Target: a mean nearest-neighbour distance of 2.1488 Å for La2Zr2O7 (Fd-3m), within 0.0020 Å, reached by adjusting the share of La replaced by Y. Each run is a PBE calculation in CP2K. The available settings are limited to 0, 25, 50, 75 and 100 %.

First, 0 % is tried, giving 2.1809 Å. An extreme setting was used first and produced a result above the target. Only one side of the range is left to search. 25 % gave 2.1604 Å. A linear estimate from the last two runs puts the target near 39 %. The closest setting available is 50 %, which gives 2.1544 Å. A straight line through the two latest results meets the target at about 73 %. The setting 75 % is taken as nearest and gives 2.1493 Å. The target is reached within the tolerance, and the search is stopped.